Adjustment of biaxial strain in the (001) plane to set the volume per atom of Si4Ge4SnC (Cm)

At which biaxial strain in the (001) plane does the volume per atom of Si4Ge4SnC (Cm) come to 20.12 Å³, within 0.04 Å³? Runs with PET-MAD-S 1.6 in UPET were made to find out. Only the settings -0.8, 0, +0.8 and +1.6 % were available for the runs.

A first run at +0.8 % gave 19.99 Å³. With the value so far too low, the search moved to the side indicated by the physics, because stretching a crystal usually gives it more volume. The run at +1.6 % gave 20.21 Å³. No setting met the tolerance. The target of 20.12 Å³ lay between the results for the neighbouring settings +0.8 % and +1.6 %, but neither was close enough. The closer of the two was +1.6 %, with 20.21 Å³. A straight line between the two results reached the target at about +1.27 %.